For Ba2CaWS6 (I4/m), the biaxial strain in the (100) plane is sought at which the mean nearest-neighbour distance equals 2.564 Å within 0.001 Å. All runs use PBEsol in GPAW 26.7.0. Of all possible settings, only 0, +1, +2 and +3 % are covered by calculations.

At 0 %, the starting point, the result is 2.555 Å. The value so far is too low. Since stretching a crystal usually moves its atoms apart, the next setting is +1 %, on the side this points to. It gives 2.559 Å. On a straight line through the previous two results the target falls at about +2.2 %. Running at +2 %, the nearest setting, gives 2.563 Å. That result meets the target of 2.564 Å within the tolerance, so no further runs are needed.